Mn2Cu3 (C2/m): mean nearest-neighbour distance controlled by biaxial strain in the (001) plane

We sought the biaxial strain in the (001) plane at which the mean nearest-neighbour distance of Mn2Cu3 (C2/m) reaches 2.5104 Å within 0.0010 Å, using PBEsol calculations in VASP. Calculations are available only at the following settings: 0, +1, +2 and +3 %.

An initial calculation at 0 % yields 2.5353 Å. Since the initial calculation was performed at the extreme setting and already exceeded the target, the search could continue in one direction only. The setting +2 % was examined next and yielded 2.5183 Å.

A linear estimate from the last two results places the target near +2.9 %. At the closest available setting, +3 %, we obtain 2.5098 Å. At +3 %, the result of 2.5098 Å lies within the tolerance, and the search ends after three runs.